### Required biaxial strain in the (100) plane for a given strain normal to the plane of FeNi (C2/m)

The question is at which biaxial strain in the (100) plane the strain normal to the plane of FeNi (C2/m) reaches -0.63 %, within 0.09 %. I answer it with PET-OMat-S calculations in UPET. Runs are available only at -1.5, -0.75, +0.75 and +1.5 %.

A first calculation at +1.5 % yields -0.92 %.

Status: the value is too low. From physics, a crystal that is stretched in a plane usually gets thinner across it. I therefore ran +0.75 % next, which returned -0.45 %. I have to report that none of the settings fits. +0.75 % and +1.5 % are neighbours and bracket -0.63 %, but both are outside tolerance. Of the two, +0.75 % is closer at -0.45 %. A linear estimate between them gives about +1.04 %.